The question to be answered is which of 11 crystals of space group R3m has a minimum direct gap of 4.594 eV, within 0.100 eV. The minimum direct gap is calculated for one candidate at a time with r2SCAN+SOC in the unnamed code.

The following values of the volume per atom are available from earlier calculations.

| candidate | volume per atom (Å³) |
|---|---|
| AlBN2 | 8.198 |
| Si4Sn | 22.814 |
| Y2O3 | 15.183 |
| ZnAlPSe | 21.482 |
| Cd2TeSe | 31.954 |
| InBN2 | 10.546 |
| Lu2O3 | 14.143 |
| ZnPbSeS | 28.333 |
| ScBN2 | 9.999 |
| Ga2O3 | 10.189 |
| In2O3 | 13.421 |

Among crystals of space group R3m, a larger volume per atom has mostly been found to go with a smaller minimum direct gap. The choice of candidates is guided accordingly.

Lu2O3 is calculated first. The result is 3.097 eV.

A value below the target calls for a crystal with a smaller volume per atom. The choice falls on ScBN2 (9.999 Å³), which yields 3.018 eV.

For ScBN2, the value departs from the target instead of approaching it, which shows that the volume per atom is not the only factor. The search goes on. Since the result falls short of the target, the next candidate should have a smaller volume per atom. AlBN2 is chosen (8.198 Å³), and 4.627 eV is obtained.

This crystal is therefore the one sought, and the search is ended.